# Selection of a crystal from crystals of space group C2/m that contain sulfur by its electronic permittivity

The aim is to find which of 11 crystals of space group C2/m that contain sulfur has an electronic permittivity of 5.45 within 0.04. Calculations with PBEsol in VASP treat the candidates one after the other.

For each candidate, the band gap is known from earlier calculations, as the following table shows.

```
candidate   band gap (eV)
Na3LuY2S6           2.118
NaLi2Y3S6           1.941
Na3YIn2S6           2.034
YTlTeS              1.294
Mg3ZnS4             1.659
Mg5ZnS6             1.809
Na3Lu2YS6           2.098
Na3Y2InS6           1.865
Na3Sc2InS6          1.615
Na3ScIn2S6          1.784
Sr2PtSO6            1.862
```

The choice of candidates follows a trend seen in earlier results for crystals of space group C2/m that contain sulfur. In these, a larger band gap usually comes with a lower electronic permittivity. For Na3ScIn2S6, the first candidate, the calculation gives 6.21. The value exceeds the target. We therefore choose Na3Y2InS6, whose band gap is larger at 1.865 eV, and obtain 5.74. From a straight line through the two most recent results, the target corresponds to a band gap of about 1.915 eV. The closest remaining crystal is NaLi2Y3S6 (1.941 eV), with a result of 5.86. Contrary to the rule of thumb, NaLi2Y3S6 takes the value further from the target. The band gap evidently does not decide the outcome alone, and the search goes on. To bring the value down, we move to Na3YIn2S6, which has a larger band gap (2.034 eV). Its result is 5.89. Na3YIn2S6 departs from the expected trend and moves the value away from the target. Other factors than the band gap play a role, and the search continues. A larger band gap should lower the result, so we calculate Na3Lu2YS6, with 2.098 eV, and find 5.47. This crystal fulfils the criterion, which concludes the search.